Finding the pressure that gives Al3In2As3P2 (R3m) a target lattice parameter a

You vary the pressure for Al3In2As3P2 (R3m) until its lattice parameter a comes to 4.0301 Å within 0.0060 Å. The calculations run in the unnamed plane-wave code with PBEsol. You can run the calculation only at 0, 2, 4 and 8 GPa.

At 0 GPa, the first calculation yields 4.0672 Å. The current value is too high. From physics we know that pressure usually shortens the lattice parameters, so 4 GPa is the sensible next choice. It yields 3.9971 Å. A straight line through the two latest points meets the target at roughly 2.1 GPa. At 2 GPa, the nearest setting, the result is 4.0301 Å. This lies within the tolerance, so the search stops.

The following table gathers the runs described above, in the order in which they ran.

\begin{tabular}{lr}
\hline
pressure (GPa) & a (Å) \\
\hline
0 & 4.0672 \\
4 & 3.9971 \\
2 & 4.0301 \\
\hline
\end{tabular}